## Finding the biaxial strain in the (110) plane at which NbP (I4_1md) reaches a target volume per atom

At what biaxial strain in the (110) plane is the volume per atom of NbP (I4_1md) 16.002 Å³, to within 0.070 Å³? We find out with PBEsol calculations in SIESTA. Runs are possible only at -3, -1.5, 0, +1.5 and +3 %.

We start at 0 % and get 15.625 Å³. Because stretching a crystal usually gives it more volume, a value that is too low calls for a step toward +3 %. That run yields 16.373 Å³. A linear estimate places the target at about +1.5 %. Since +1.5 % is the nearest available setting, the next run uses it and gives 15.997 Å³. The target of 16.002 Å³ is reached at +1.5 %, where the value is 15.997 Å³.